A prescribed effective hole mass for Li4TaAlO6 (Amm2) and the biaxial strain in the (100) plane required to reach it

The biaxial strain in the (100) plane at which the effective hole mass of Li4TaAlO6 (Amm2) attains 1.84 mₑ, to within 0.01 mₑ, is to be determined. For this purpose, calculations are carried out with PBEsol using VASP 6.6.1. The settings open to calculation are restricted to -3, -1.5, 0, +1.5 and +3 %.

The first run, at 0 %, gives 1.97 mₑ. Because the value is too high and the direction of the required change is not yet known, a second calculation is performed at +1.5 %. The result is 2.03 mₑ. A linear estimate from the last two runs places the target at about -3.3 %. The run is therefore made at -3 %, the nearest available setting, and yields 1.84 mₑ. The deviation from the target of 1.84 mₑ is within the tolerance, so the search stops here, after three runs in all.